### A search of films with (111) faces for a given surface energy

Problem: find one of 11 films with (111) faces with a surface energy of 1.771 J/m², allowing 0.070 J/m². Calculations use PET-OMat-S in UPET, one candidate at a time.

The table lists the mean nearest-neighbour distance of every candidate, taken from earlier calculations.

| candidate | crystal structure | film | mean nearest-neighbour distance (Å) |
|---|---|---|---|
| Rb2S(111) | antifluorite | 13.6 Å | 3.395 |
| Ni3Si(111) | Cu3Au type | 6.0 Å | 2.447 |
| Ni3Cu(111) | Cu3Au type | 10.1 Å | 2.470 |
| Th3Na(111) | Cu3Au type | 8.6 Å | 3.457 |
| PbF2(111) | fluorite | 13.6 Å | 2.504 |
| InNi3(111) | Cu3Au type | 4.3 Å | 2.490 |
| Ir2P(111) | antifluorite | 9.7 Å | 2.395 |
| Ti3Ag(111) | Cu3Au type | 7.1 Å | 2.843 |
| YB6(111) | Pm-3m | 9.5 Å | 1.797 |
| FeNi3(111) | Cu3Au type | 4.1 Å | 2.424 |
| Ti(111) | fcc | 14.2 Å | 2.841 |

Earlier results for films with (111) faces show that those with a larger mean nearest-neighbour distance mostly have a lower surface energy. This guides the choice of the next candidate.

1. We begin with Rb2S(111) and obtain 0.146 J/m².
2. The result is below target, so a smaller mean nearest-neighbour distance is called for. Ir2P(111) has 2.395 Å and comes out at 1.918 J/m².
3. The line through the two most recent results reaches the target near a mean nearest-neighbour distance of 2.478 Å. We take Ni3Cu(111) (2.470 Å) and obtain 1.905 J/m².
4. The value exceeds the target, so the choice moves to a larger mean nearest-neighbour distance. PbF2(111) (2.504 Å) gives 0.211 J/m².
5. The result falls short of the target. We therefore choose InNi3(111), whose mean nearest-neighbour distance is smaller (2.490 Å), and obtain 1.283 J/m².

Result: no crystal found. The target was 1.771 J/m², and by the guiding rule the mean nearest-neighbour distance of a suitable crystal should lie between 2.470 Å and 2.490 Å. None of the candidates not yet tried has mean nearest-neighbour distance in this interval. The nearest value obtained was 1.905 J/m², for Ni3Cu(111).